At what pressure does the lattice parameter a of Cu2O (Pn-3m) come to 4.27 Å, within 0.01 Å? To find out, calculations were run with PBE in Quantum ESPRESSO. Calculations are available only at the settings 0, 2.5, 5 and 7.5 GPa.

At 0 GPa, the first calculation yields 4.30 Å. The value so far is too high. Since pressure usually shortens the lattice parameters, the next run used 2.5 GPa, which gave 4.27 Å. The result falls within the tolerance, which ends the search after two runs.